This search looks for the pressure that brings the density of Ru3Mo2 (P3m1) to 12.036 g/cm³ within 0.020 g/cm³. All runs use PBEsol in VASP 6.6.1. Runs are possible at 0, 4, 8 and 12 GPa only, so the answer has to be one of these settings.

The search begins at 0 GPa, with a result of 11.623 g/cm³. With the value too low, the choice of the next setting follows from the fact that pressure raises the density. It is 8 GPa, with a result of 11.911 g/cm³. According to a straight line through the two latest runs, the target should be met near 11.5 GPa. The nearest setting, 12 GPa, gives 12.047 g/cm³. That result lies close enough to 12.036 g/cm³, so no further run is needed.